Calculations with PBEsol in GPAW are used to find the share of Pt replaced by Pd at which the density of Pt (fcc) is 14.88 g/cm³, within 0.50 g/cm³. The set of settings at which runs are possible is limited to 0, 25, 50, 75 and 100 %.

The search begins at 25 %, where the value is 19.24 g/cm³. As the result is too high and its dependence on the setting is not yet known, a second run follows at 0 %, which yields 21.50 g/cm³. A linear estimate from the last two runs gives about 73 %. Since 75 % is the nearest available setting, it is used next, yielding 14.53 g/cm³. The result is within the tolerance, so the search is complete after three runs.